The question is which of 10 crystals of space group Cm has a maximum zone-centre phonon frequency without LO shift of 1606.7 cm⁻¹, within 20.0 cm⁻¹. It is answered by calculating the maximum zone-centre phonon frequency without LO shift of the candidates one by one, with MACE-MPA-0+D3(BJ) in MACE. For all candidates, the mean atomic mass is known in advance. It is given in the table below.

| candidate | mean atomic mass (u) |
|---|---|
| Y4S5O | 53.2 |
| KLaC2O6 | 29.8 |
| GeSnSb4Te8 | 121.4 |
| WMo2Se6 | 94.4 |
| Al8Se7S | 50.0 |
| TaNbAl2O8 | 38.0 |
| In6SbAs2P3 | 87.8 |
| ZnBeHgTe3 | 109.6 |
| LaY2ScO6 | 45.8 |
| Mo3Te2S4 | 74.6 |

In earlier results for crystals of space group Cm, crystals with a higher mean atomic mass mostly showed a lower maximum zone-centre phonon frequency without LO shift. Candidates are therefore picked with this trend in mind. To begin with, the maximum zone-centre phonon frequency without LO shift of Y4S5O is calculated. It is 501.6 cm⁻¹. The value is too low. The next candidate is therefore TaNbAl2O8, whose mean atomic mass of 38.0 u is lower, and 903.9 cm⁻¹ is found for it. A lower mean atomic mass should bring the value up, so KLaC2O6 is chosen, with 29.8 u. Its result is 1603.0 cm⁻¹. This crystal is therefore the one that was looked for, and the search is complete.